**HgS (zinc blende): finding the thickness of a film with (110) faces that gives the wanted mean nearest-neighbour distance**

The task: find the thickness of a film with (110) faces at which HgS (zinc blende) has a mean nearest-neighbour distance of 2.5189 Å, within 0.0004 Å. We use PET-OMat-S+D3(BJ) in UPET 0.3.1 for each run. The calculations can be done at 6.2, 10.4, 14.6 and 18.7 Å. No other settings are available.

The first run, at 14.6 Å, gives 2.5264 Å. This is above the target. One point alone shows no direction, so we add a run at 6.2 Å. It gives 2.5188 Å. The search ends here, after two runs, since this result meets the target within the tolerance.